The task is to identify which of 12 crystals that contain nitrogen has a density within 0.2 g/cm³ of 6.2 g/cm³, calculating the density with MACE-MPA-0 in MACE 0.3.16 for one candidate at a time.

The mean atomic mass of each candidate is already known and listed below.

```
candidate   structure  mean atomic mass (u)
Zr2V3C2N3        I4mm                    40
Zr2Hf2TiN5       R-3m                    66
ZnAlNO         Pca2_1                    31
La2Lu2N3F3         Pm                    73
Ti2Nb3N5         R-3m                    44
Sc2AlInN4      I4/mmm                    36
Zr5TiN6          C2/m                    49
HfGe2N4        P2_1/m                    54
ZrHfCN             P1                    74
Hf3N2O3        Cmc2_1                    76
Zr2HfTiN4        Pmm2                    58
AlPN2             R3m                    21
```

Earlier results show a trend for crystals that contain nitrogen. Those whose mean atomic mass is higher mostly have a higher density, and this guides the selection.

The first candidate is ZnAlNO, with a density of 4.5 g/cm³.

That is too low, so a crystal with a higher mean atomic mass comes next: Ti2Nb3N5, with a mean atomic mass of 44 u. It gives 7.1 g/cm³.

Linear estimate from the last two results: a mean atomic mass of about 40 u. Nearest remaining candidate: Zr2V3C2N3 (40 u). Result: 6.3 g/cm³.

This crystal fits the requirement within the tolerance, which completes the search after three runs.